Matching a wanted effective hole mass among crystals that contain sulfur

To find an effective hole mass of 0.144 mₑ, within 0.030 mₑ, among 12 crystals that contain sulfur, we calculate the effective hole mass of single candidates in turn, with PBE in VASP 6.6.1.

The minimum direct gap of each candidate is known from earlier calculations and is listed below.

\begin{tabular}{lrr}
\hline
candidate & structure & minimum direct gap (eV) \\
\hline
MgHgS2 & P3m1 & 0.762 \\
Cd8Te6SeS & Pmm2 & 0.457 \\
InHgAsS3 & Cc & 0.960 \\
HfS2 & Fd-3m & 0.673 \\
MgPb2Se2S & P-3m1 & 0.656 \\
BeCd3SeS3 & P3m1 & 0.991 \\
La2TeS2 & P-3m1 & 2.166 \\
Sc2PbB2S7 & R32 & 2.243 \\
ZnBe3TeSe2S & Cm & 1.748 \\
Y2SO2 & P-3m1 & 3.352 \\
Pb3Te2S & I4/mmm & 0.397 \\
Y2CdS4 & I-42d & 1.810 \\
\hline
\end{tabular}

Among crystals that contain sulfur, a larger minimum direct gap has mostly gone together with a larger effective hole mass in earlier results, and this guides our choice.

Starting with Cd8Te6SeS, we obtain 0.217 mₑ. Since we are above the target, we choose a crystal with a smaller minimum direct gap. Pb3Te2S, at 0.397 eV, gives 0.160 mₑ. The search is finished, since this crystal comes close enough to 0.144 mₑ. It took two runs.